### Picking a crystal by net spin moment per atom from among crystals of space group Imma that contain oxygen

We have 12 crystals of space group Imma that contain oxygen, and we want the one whose net spin moment per atom comes to 0.38 μB, give or take 0.03 μB. Each candidate gets its own PBE calculation in the unnamed code. The table below lists the mean nearest-neighbour distance for each candidate, taken from earlier calculations.

| candidate | mean nearest-neighbour distance (Å) |
|---|---|
| Co2SnO4 | 2.03 |
| ZnCoNiO4 | 1.92 |
| ZnFeNiO4 | 1.92 |
| SrRuO3 | 2.10 |
| RuPbO3 | 2.12 |
| MnZnNiO4 | 1.94 |
| Co2PtO4 | 2.00 |
| CuSnO2 | 2.03 |
| GaFe2O4 | 1.96 |
| Co2RuO4 | 1.95 |
| TiZnNiO4 | 1.98 |
| TaCo2O4 | 1.99 |

Among crystals of space group Imma that contain oxygen, earlier results show that a larger mean nearest-neighbour distance mostly comes with a larger net spin moment per atom. This guides which candidate we try next.

Starting with Co2PtO4, the net spin moment per atom is 0.82 μB. The result exceeds the target. The next choice, ZnCoNiO4, has a smaller mean nearest-neighbour distance of 1.92 Å and gives 0.14 μB. If we draw a straight line through the last two points, the target sits near a mean nearest-neighbour distance of 1.95 Å. The nearest remaining candidate is Co2RuO4, at 1.95 Å, which gives 0.38 μB. That matches the target of 0.38 μB, and we can stop after three runs.